**Crystals of space group R3: selection by minimum direct gap**

This section searches 13 crystals of space group R3 for one with a minimum direct gap of 5.18 eV to within 0.10 eV, calculating the minimum direct gap of each candidate in turn with PBEsol in ABINIT 10.8.3.

Table: volume per atom of the candidates, from earlier calculations.

| candidate | volume per atom (Å³) |
|---|---|
| Li2TiMoO6 | 10.4 |
| Li2ZrMoO6 | 11.1 |
| Li2ZrTeO6 | 10.8 |
| LuAl3O6 | 9.5 |
| Li2TiTeO6 | 9.9 |
| Li2HfTeO6 | 10.6 |
| Sc2AlGaSe6 | 22.7 |
| Sc3GaO6 | 11.0 |
| YAl2GaO6 | 10.0 |
| ScGa2InO6 | 10.9 |
| YGa2InO6 | 11.5 |
| Li2NbBiO6 | 11.0 |
| Li2SnTeO6 | 10.5 |

For crystals of space group R3, earlier results indicate that the minimum direct gap is mostly smaller when the volume per atom is larger. This is used to select candidates.

Li2TiTeO6 is taken first. Result: 2.71 eV.

Since the result falls short of the target, the search turns to LuAl3O6, whose volume per atom is smaller, at 9.5 Å³. Its result is 5.15 eV.

This crystal satisfies the tolerance for the target value 5.18 eV, which ends the search after two runs.